Among 10 crystals of space group Cm, we looked for a formation energy of -0.675 eV/atom to within 0.030 eV/atom, calculating one candidate at a time with PBE+D3(BJ) in GPAW.

Each candidate's mean nearest-neighbour distance had been calculated earlier. These values are given below.

| candidate | mean nearest-neighbour distance (Å) |
|---|---|
| WMoTe4 | 2.712 |
| Ga5InSe4S2 | 2.432 |
| Ga5In3TeSe7 | 2.519 |
| Nb3TeSe5 | 2.569 |
| HfMoS4 | 2.443 |
| W2MoS6 | 2.403 |
| Bi3SbTe5Se | 3.000 |
| NbSn2Se2S4 | 2.534 |
| GaCuBr2Cl2 | 2.423 |
| Mo2TeSeS2 | 2.475 |

The choice followed earlier results for crystals of space group Cm, in which a larger mean nearest-neighbour distance was mostly accompanied by a higher formation energy.

We started with Ga5In3TeSe7, which gave -0.487 eV/atom.

This was too high, so a crystal with a smaller mean nearest-neighbour distance came next: W2MoS6, whose mean nearest-neighbour distance is 2.403 Å. It gave -0.984 eV/atom.

A linear estimate gave about 2.475 Å for the mean nearest-neighbour distance. The closest candidate left was Mo2TeSeS2, with 2.475 Å, and it came out at -0.731 eV/atom.

Between 2.475 Å and 2.519 Å was where the mean nearest-neighbour distance of the wanted crystal should have been, according to the search rule and the results collected. When the search ended, no candidate left untried had a mean nearest-neighbour distance in that range. The result nearest to it came from Mo2TeSeS2, at -0.731 eV/atom.